For NbFeSb (half-Heusler) we search for the strain along [001] under uniaxial stress that gives a band gap of 0.389 eV within 0.006 eV. Each run is a PBEsol calculation in ABINIT 10.8.3. The setup allows runs at 0, +1.5, +3 and +4.5 % and at nothing in between.

At 0 % the result is 0.519 eV.

The first run sat at one end of the available range and came out too high, so only settings on one side remain. The next run uses +3 % and gives 0.429 eV.

A linear estimate from the last two runs points to about +4.3 %. We run at the closest available setting, +4.5 %, and get 0.391 eV.

That meets the target of 0.389 eV within the tolerance, so no further runs are needed.